Searching crystals of two elements for a specified Young's modulus

The aim is to identify, among 16 crystals of two elements, a crystal whose Young's modulus is 85.49 GPa within 20.00 GPa. Candidates are calculated sequentially with AM05, using SIESTA.

The candidates and their mean nearest-neighbour distance, known from earlier calculations, are as follows.

```
candidate     structure  mean nearest-neighbour distance (Å)
LiH           rock salt                               2.0110
LiLa3        Cu3Au type                               3.5693
Ti2Ni      antifluorite                               2.4923
NbP             WC type                               2.5234
Co3Au        Cu3Au type                               2.5729
TiN           rock salt                               2.1069
AlP         zinc blende                               2.3788
ZrN           rock salt                               2.2794
KCl           rock salt                               3.1817
ZrO2           P4_2/nmc                               2.0789
Mg2Si      antifluorite                               2.7529
HfN           rock salt                               2.2513
PbSe          rock salt                               3.0848
NaIn2            P6/mmm                               3.1094
NaSn3        Cu3Au type                               3.3270
SiO2             rutile                               1.7667
```

Earlier results for crystals of two elements show that those with a larger mean nearest-neighbour distance mostly have a lower Young's modulus. This guides the choice of candidates.

The first calculation, for Mg2Si, gives 109.85 GPa.

The result is too high. The next candidate therefore has a larger mean nearest-neighbour distance: PbSe, at 3.0848 Å, which gives 72.01 GPa.

The value is within the tolerance of the target, so this is the crystal that was looked for, and two runs were needed.